Calculations in the unnamed plane-wave code with r2SCAN give the band gap of one candidate at a time. The search covers 12 crystals of space group P1. The target is 2.14 eV, within 0.20 eV. We start from earlier calculations. They give the following formation energy for the candidates.

```
candidate     formation energy (eV/atom)
GaAg2BTe3Se                        −0.15
Nb4As3P                            −0.87
AlGaIn4As4P2                       −0.44
AlGaCu2SeS3                        −0.81
ZnBeTeSe                           −0.63
Ta5NbO15                           −3.00
LaYSiGeO7                          −3.14
Ga3In2AsN4                         −0.27
TaV3O10                            −2.59
TaNbSe5                            −0.61
GeSn2TeSe3                         −0.25
Hf3Si4GeO16                        −3.00
```

We can use a trend here. Earlier results for crystals of space group P1 show that the band gap is mostly smaller where the formation energy is higher. This points to the next candidate.

We start with AlGaCu2SeS3. The result is 1.51 eV. The value is below the target. Next is Nb4As3P, with a lower formation energy of −0.87 eV/atom. It gives 0.00 eV. This goes against the rule of thumb. Nb4As3P moved the result away from the target. Other factors matter besides formation energy. The search continues. To raise the value, the next candidate has a lower formation energy. This is TaV3O10 at −2.59 eV/atom, giving 2.14 eV. It meets the tolerance. This crystal is the answer, found after three runs.